Among 14 crystals of space group P3m1, we look for a density of 7.13 g/cm³, within 0.20 g/cm³, by computing one candidate at a time with PBE+D3(BJ) in the unnamed code. We list the known mean atomic mass of the candidates below.

\begin{tabular}{lr}
\hline
candidate & mean atomic mass (u) \\
\hline
WMoSe2S2 & 84 \\
HfTeSe & 128 \\
NbMoSeS3 & 61 \\
AlGaTeSe & 76 \\
NbMo3Se2S6 & 61 \\
Al2PN & 25 \\
TaMoSeS3 & 75 \\
In2TeS & 97 \\
Ta3VSe8 & 102 \\
Nb3WSe2S6 & 68 \\
BiAsSe2 & 110 \\
VMoSeS3 & 54 \\
TiPtTe2Se2 & 109 \\
Ti3SeS5 & 43 \\
\hline
\end{tabular}

For crystals of space group P3m1, a higher mean atomic mass mostly goes with a higher density in earlier results. We use this trend to choose the next candidate.

Our first calculation, for In2TeS, gives 5.29 g/cm³. This is too low, so we turn to a crystal with a higher mean atomic mass: BiAsSe2, with a mean atomic mass of 110 u, gives 7.20 g/cm³. The value matches the target of 7.13 g/cm³ within the tolerance, so this crystal ends the search after two runs.